**The shear modulus of crystals of space group C2/m and the search for a match**

Calculations with r2SCAN+rVV10, run in the unnamed plane-wave code, are used here to find which of 14 crystals of space group C2/m has a shear modulus of 20 GPa, within a tolerance of 1 GPa, testing one candidate at a time. Previous calculations have established the volume per atom of every candidate. These values are collected in the following table.

| candidate | volume per atom (Å³) |
|---|---|
| Sr2SiN2Cl2 | 22.376 |
| SnPb3Se4 | 31.044 |
| HfPt3Se8 | 23.071 |
| GePb3Se4 | 30.054 |
| Ba2SiN2Cl2 | 25.827 |
| MgCdH4O4 | 8.793 |
| MnI2 | 33.446 |
| La2GeI2 | 37.504 |
| Ba2LaNbO6 | 16.022 |
| PbSe | 31.766 |
| In2Ag3BiO6 | 15.643 |
| VSnSe4 | 23.375 |
| Y2Si2O7 | 12.936 |
| MnSnSe4 | 23.759 |

In earlier results for crystals of space group C2/m, the volume per atom and the shear modulus have mostly moved in opposite directions, so that a larger volume per atom meant a lower shear modulus. The search follows this trend.

The first candidate is La2GeI2, whose shear modulus comes out at 14 GPa. To bring the value up toward the target, we take PbSe, with a smaller volume per atom of 31.766 Å³. Its result is 12 GPa. The rule of thumb does not hold for PbSe, whose result moved away from the target. Other things besides the volume per atom matter, so the search continues. To bring the value up toward the target, we take Ba2SiN2Cl2, with a smaller volume per atom of 25.827 Å³. Its result is 13 GPa. This is too low, so the next candidate should have a smaller volume per atom: HfPt3Se8, with 23.071 Å³. It gives 19 GPa. With this, the target of 20 GPa is met within the tolerance, and the search among the crystals is over.